Among 10 films with (11-20) faces, one with an ionisation energy of 5.461 eV, within 0.100 eV, is sought. Calculations with PBEsol in ABINIT are run one candidate at a time.

The table below shows the band gap for each candidate. The values come from earlier calculations.

```
candidate       crystal structure   film  band gap (eV)
ScN(11-20)               P6_3/mmc  9.2 Å            0.8
TiSiC2(11-20)                 R3m  6.3 Å            0.8
AlGaO3(11-20)                 R3c  7.3 Å            2.3
AlBP2(11-20)                  R3m  5.3 Å            0.6
Ga3As2P(11-20)               P3m1  7.9 Å            1.0
GaAlN2(11-20)                P3m1  4.7 Å            1.6
Li4PCl(11-20)                R-3m  8.4 Å            1.4
Al2O3(11-20)                  R-3  7.2 Å            3.6
LiAlO2(11-20)                R-3m  8.4 Å            3.5
CdHgS2(11-20)                 R3m  6.2 Å            1.3
```

Among films with (11-20) faces, a larger band gap mostly goes with a higher ionisation energy. This follows from earlier results and guides the search.

The first candidate is AlBP2(11-20). Its ionisation energy comes out at 4.624 eV. Too low. A crystal with a larger band gap is next. Li4PCl(11-20) has 1.4 eV and gives 3.994 eV. The result for Li4PCl(11-20) moved away from the target, against the rule of thumb. So the band gap is not all that counts. The search goes on. Since the value is too low, we move to a larger band gap. The candidate is AlGaO3(11-20) (2.3 eV), which gives 7.077 eV. Joining the last two results by a straight line points to a band gap near 1.8 eV. GaAlN2(11-20) is nearest among those left, with 1.6 eV, and gives 5.526 eV. This is the crystal we were looking for. No more candidates are needed.